**Search for a target ionisation energy among films that contain arsenic**

The question is which of 8 films that contain arsenic has an ionisation energy of 5.054 eV, within 0.020 eV. The ionisation energy is calculated for one candidate at a time with r2SCAN in the unnamed code.

For each candidate, the mean nearest-neighbour distance has already been calculated. The values are as follows.

| candidate | crystal structure | film | mean nearest-neighbour distance (Å) |
|---|---|---|---|
| InAs(110) | zinc blende | 15.1 Å | 2.6308 |
| Al6SbAs3P2(010) | Cm | 6.1 Å | 2.3811 |
| AlGa2SbAs2(11-20) | P3m1 | 4.1 Å | 2.4309 |
| BAs(110) | zinc blende | 20.4 Å | 2.0545 |
| Ga2SbAs(11-20) | R3m | 10.4 Å | 2.4924 |
| AlInBiAs(11-20) | R3m | 15.6 Å | 2.5682 |
| In5AsP4(11-20) | R3m | 8.5 Å | 2.5402 |
| Ga2InAs3(100) | I-4m2 | 10.4 Å | 2.4798 |

Among films that contain arsenic, earlier results indicate that a larger mean nearest-neighbour distance mostly goes with a lower ionisation energy. The search uses this as a guide.

The first crystal taken up is AlInBiAs(11-20), and its ionisation energy is found to be 4.733 eV. The result lies below the target. Moving to a smaller mean nearest-neighbour distance, the next candidate is Al6SbAs3P2(010) (2.3811 Å), which gives 5.533 eV. On a linear estimate from the last two results, the target corresponds to a mean nearest-neighbour distance of about 2.4931 Å. The nearest remaining candidate is Ga2SbAs(11-20), with 2.4924 Å. It gives 4.892 eV. A straight line through the last two results puts the target at a mean nearest-neighbour distance of about 2.4643 Å. Of the remaining candidates, Ga2InAs3(100) comes closest (2.4798 Å), and it gives 5.050 eV. The result matches the target of 5.054 eV within the tolerance, so this crystal is the one sought, found after four runs.